### Finding a target elastic constant C13 among crystals that contain gallium

We search 10 crystals that contain gallium for an elastic constant C13 of 65.30 GPa within 2.00 GPa, running MACE-MPA-0+D3(BJ) in MACE 0.3.16 for one candidate after another. Earlier calculations give the following values of mean nearest-neighbour distance for the candidates.

| candidate | structure | mean nearest-neighbour distance (Å) |
|---|---|---|
| Ga4CdSb4S | R3m | 2.577 |
| AlGaAg2O4 | R-3m | 2.008 |
| Ba2TaGaN4 | P4mm | 2.153 |
| YGaIn2O6 | R3 | 2.073 |
| Al4GaAs5 | I-4 | 2.454 |
| AlGaIn2S6 | P-6m2 | 2.426 |
| Al2GaInSe6 | P-6m2 | 2.576 |
| GaIn4As5 | R3m | 2.595 |
| Al4GaInN6 | P3m1 | 1.912 |
| Sc2AlGaO6 | R-3 | 1.939 |

Among crystals that contain gallium, a larger mean nearest-neighbour distance has mostly gone with a lower elastic constant C13 in earlier results. The search uses this to pick candidates.

The search begins with AlGaIn2S6, whose elastic constant C13 is 53.32 GPa. Since the value is too low, we choose Ba2TaGaN4, whose mean nearest-neighbour distance is smaller at 2.153 Å. The result is 65.97 GPa. This is the crystal the search was looking for.